At what strain along [001] under uniaxial stress does the minimum direct gap of Ca4ZnO5 (I4/mmm) come to 2.616 eV, within 0.010 eV? To answer this, we carried out PBE calculations with VASP. The setting can take only the values -0.8, 0, +0.8 and +1.6 %, and no other values were available for the calculations.

The search begins at +0.8 %, with a result of 2.541 eV.

This falls short of the target. A second run, at 0 %, is needed to see which way the value moves, and it gives 2.621 eV.

This value is close enough to the target of 2.616 eV, and no further runs are needed.